We seek the biaxial strain in the (0001) plane at which Li2BiSbO6 (R3) has a density of 6.15 g/cm³ (tolerance 0.02 g/cm³). The density is calculated with PBEsol, using VASP. Restrict the search to -1.6, -0.8, 0, +0.8 and +1.6 %, since these are the only settings at which runs can be carried out.

At +1.6 % the result is 5.99 g/cm³. The value so far is too low. Since stretching a crystal usually lowers its density, the next setting to try is +0.8 %, which gives 6.06 g/cm³. A linear estimate from the last two runs puts the target near -0.23 %. We take the closest setting, 0 %, and obtain 6.14 g/cm³. This meets the target: at 0 % the value is 6.14 g/cm³, against 6.15 g/cm³, after three runs.

The runs described above are collected in the following table, in the order they were performed.

| strain (%) | density (g/cm³) |
|---|---|
| 1.6 | 5.99 |
| 0.8 | 6.06 |
| 0 | 6.14 |